Let's search 13 crystals that contain niobium for one whose mean nearest-neighbour distance comes to 1.93 Å, within 0.03 Å, calculating one candidate at a time with PBEsol in the unnamed code.

Each candidate comes with a known mean atomic mass:

```
candidate,structure,mean atomic mass (u)
HfNbC2,R-3m,73.9
TiNbMoC2,R3m,52.1
NbCuRhRu,P4mm,90.1
KLiNb2O6,R3m,32.8
Zr3Nb2Cr3N8,Pm,45.5
BaNb3O6,R3m,51.2
TaNb,R-3m,136.9
NbAl,I4_1/amd,59.9
NbGaCl6,R-3,46.9
TiNbSi,P3m1,56.3
Ti3Nb3Al2C4,P-3m1,43.7
NbV5C3,P31m,42.6
LiNbCrO4,P4_322,30.8
```

Going by earlier results for crystals that contain niobium, those whose mean atomic mass is higher mostly have a mean nearest-neighbour distance that is larger. That steers the next pick.

1. Our first calculation is for HfNbC2, which comes to 2.25 Å.
2. The result exceeds the target, and the search turns to a lower mean atomic mass. The choice is Ti3Nb3Al2C4, at 43.7 u, which yields 2.25 Å.
3. That is too high, so a crystal with a lower mean atomic mass comes next: LiNbCrO4, with a mean atomic mass of 30.8 u. It gives 1.94 Å.

Finally, LiNbCrO4 comes out at 1.94 Å, close enough to 1.93 Å, and we stop after three runs.